The question addressed is at which pressure the minimum direct gap of SnS2 (Fd-3m) reaches 1.088 eV, within 0.005 eV. This is answered by PBEsol calculations in Quantum ESPRESSO. Calculations can be carried out only at the following settings: 0, 1, 2 and 3 GPa.

A first run was made at 0 GPa, giving 1.156 eV. Since the first run, at an extreme setting, gave a value that was too high, the settings on one side only are left. The next run is made with 1 GPa, giving 1.121 eV. Drawing a straight line through the last two results gives about 1.9 GPa for the target. At 2 GPa, the nearest setting available, 1.085 eV was found. The tolerance is met, so the search is ended here.